# Search for a target formation energy among crystals that contain molybdenum

The search covers 12 crystals that contain molybdenum, with the goal of a formation energy of −0.39 eV/atom to within 0.04 eV/atom. Candidates are calculated one by one with PET-MAD-S 1.6 as implemented in UPET 0.3.1.

Values of the mean nearest-neighbour distance for the candidates are known from earlier calculations and are collected below.

| candidate | structure | mean nearest-neighbour distance (Å) |
|---|---|---|
| HfTiMo2N4 | P2/m | 2.1792 |
| MoGeS4 | Imma | 2.4108 |
| WMoSi4 | Cmme | 2.5811 |
| Hf3Mo3C2N4 | P-3m1 | 2.2477 |
| NbW4MoC6 | P-6m2 | 2.2019 |
| Mo2Si3Ge | P4mm | 2.5765 |
| Zr2WMoN4 | P-6m2 | 2.1038 |
| La2TiMoN4 | P-6m2 | 2.2739 |
| TiTaMo2 | P2/m | 2.7259 |
| VMoC2 | Pmma | 2.1331 |
| Ti2Al10W3Mo | P4mm | 2.6921 |
| WMo3 | P2/m | 2.7347 |

The choice is guided by earlier results for crystals that contain molybdenum, in which a larger mean nearest-neighbour distance was mostly accompanied by a higher formation energy.

The first candidate is WMo3, whose formation energy comes out as 0.00 eV/atom. Since the result is above the target, a crystal with a smaller mean nearest-neighbour distance is chosen next. This is Mo2Si3Ge, whose mean nearest-neighbour distance is 2.5765 Å, and its result is −0.36 eV/atom. This crystal meets the target of −0.39 eV/atom within the tolerance, and the search ends after two runs.